The search covers 10 boron vacancies. Goal: a defect formation energy of 7.547 eV, within 0.200 eV. Each candidate is run separately with PET-OMat-S in UPET 0.3.1. The outward shift of the neighbours of every candidate is known from earlier calculations and listed below.

```
candidate	crystal structure	defect	mean outward shift of neighbours (Å)
Mg6Zn2BN	P4/mmm	B vacancy, cell of 39 atoms	-0.029
BC2N	Pmm2	B vacancy, cell of 31 atoms	0.123
VMoB4	Pmmm	B vacancy (site 2 of 2), cell of 23 atoms	-0.029
FeCoB2	Pmn2_1	B vacancy (site 1 of 2), cell of 31 atoms	-0.024
B6P	R-3m	B vacancy (next to 6 B), cell of 27 atoms	0.041
BaB6	Pm-3m	B vacancy, cell of 27 atoms	0.081
RhB	NiAs type	B vacancy, cell of 31 atoms	0.001
AlBN2	Cm	B vacancy (site 1 of 2), cell of 31 atoms	0.224
CrB2	P6/mmm	B vacancy, cell of 23 atoms	-0.064
NbMoB4	Pmmm	B vacancy (site 1 of 2), cell of 23 atoms	0.018
```

Among boron vacancies, those with a larger outward shift of the neighbours mostly have a higher defect formation energy, according to earlier results. The choice follows that.

1. To begin, the B vacancy in RhB was calculated. It gives 0.906 eV.
2. To bring the value up, the next candidate has a larger outward shift of the neighbours: the B vacancy in BC2N (0.123 Å). It returns 5.853 eV.
3. Below target, so the B vacancy in AlBN2 is chosen for its larger outward shift of the neighbours of 0.224 Å. It yields 7.637 eV.

Done in three runs: this crystal is the one that was looked for.